Among 11 crystals of space group F-43m, we look for one with a density of 3.3 g/cm³, to within 0.1 g/cm³. Calculations use PBE+U in the unnamed plane-wave code, one candidate per run. For each candidate, the mean atomic mass is known in advance:

| candidate | mean atomic mass (u) |
|---|---|
| CaLaMg4 | 46.03 |
| GeSnO4 | 42.56 |
| CaMg4Sc | 30.38 |
| ZrSiO4 | 30.55 |
| SnSiO4 | 35.13 |
| BaSrZrTiO6 | 46.00 |
| SiGeO4 | 27.45 |
| CaYMg4 | 37.70 |
| HfGeO4 | 52.52 |
| TiGeO4 | 30.75 |
| TiSiO4 | 23.32 |

Earlier results for crystals of space group F-43m show that those with a higher mean atomic mass mostly have a higher density. We use this to guide the choice.

We start with SnSiO4. Its density comes out as 2.6 g/cm³. That's too low, so next is a crystal with a higher mean atomic mass: CaYMg4, at 37.70 u. It gives 2.3 g/cm³. Contrary to the rule of thumb, CaYMg4 takes us further from the target. The mean atomic mass is clearly not the only factor, and we continue. Because the result is too low, CaLaMg4 is calculated next. Its mean atomic mass of 46.03 u is higher, and it yields 2.7 g/cm³. Because the result is too low, HfGeO4 is calculated next. Its mean atomic mass of 52.52 u is higher, and it yields 3.4 g/cm³. The value is within the tolerance, so the search ends with this crystal after four runs.